## How we picked a crystal by its mean nearest-neighbour distance from crystals that contain sulfur

The search ran over 12 crystals that contain sulfur, looking for a mean nearest-neighbour distance of 2.3018 Å within 0.0300 Å. Candidates were calculated one after another with PBEsol in CP2K 2026.2. The mean atomic mass of every candidate was already known and was listed as follows.

```
candidate,structure,mean atomic mass (u)
CaGeS2,R-3m,44
SnPb4S5,I4/mmm,111
YPb2PS6,Fm-3m,73
ZrHfSe2S2,C2,82
Cd2SeS,P-4m2,84
Zn2CdHgS4,P3m1,72
VS,NiAs type,42
In2TeS,R-3m,97
WTeS6,P4/mmm,63
RbLaS2,R-3m,72
ZnCu2SiSe2S2,C2,55
Pb4Se3S,Pm-3m,137
```

Earlier results for crystals that contain sulfur showed that those with a higher mean atomic mass mostly had a larger mean nearest-neighbour distance. We used that to guide the choice.

The first candidate was YPb2PS6, and its mean nearest-neighbour distance came out as 2.4976 Å. The value was too high. Next came ZnCu2SiSe2S2, a crystal with a lower mean atomic mass (55 u), and it gave 2.2573 Å. From the last two results, a straight line gave about 58 u as the mean atomic mass to aim for. Among the remaining crystals WTeS6 was closest, at 63 u, and it gave 2.3631 Å. Here is how this one ended. We were aiming for 2.3018 Å, and by then the results and the search rule had narrowed the mean atomic mass to the range from 55 u to 63 u. None of the candidates still untried fell inside it, so the search stopped. The closest value came from ZnCu2SiSe2S2, with 2.2573 Å.